### Finding the thickness of a film with (11-20) faces that gives MgBeO2 (P3m1) a chosen ionisation energy

The aim is to find the thickness of a film with (11-20) faces at which MgBeO2 (P3m1) has an ionisation energy of 5.476 eV, to within 0.010 eV. Each trial setting is calculated with PBEsol using VASP. Runs are available at 4.5, 7.5, 10.5 and 13.5 Å and at no other settings.

A first calculation at 7.5 Å returns 5.331 eV.

The result is too low, but a single run says nothing about which way to go. A second run at 4.5 Å gives 5.475 eV. The result is close enough to the target of 5.476 eV, and no further runs are needed.